The aim is to establish the strain along [110] under uniaxial stress for which the Fermi velocity of AlRu (CsCl type) lies within 0.01 ×10⁵ m/s of 5.81 ×10⁵ m/s. To this end, runs at several settings were made with r2SCAN in the unnamed code. Calculations can be performed only at the following settings: -2.4, -1.2, 0, +1.2 and +2.4 %.

The initial run is made at 0 %. It gives 5.86 ×10⁵ m/s. The value exceeds the target. One run alone does not indicate the direction of change, so a further run follows at +2.4 %, giving 5.77 ×10⁵ m/s.

Drawing a straight line through the two most recent results, one expects the target at roughly +1.3 %. At +1.2 %, the nearest setting to this, the value is 5.81 ×10⁵ m/s. This value lies within the tolerance, so no further runs are needed.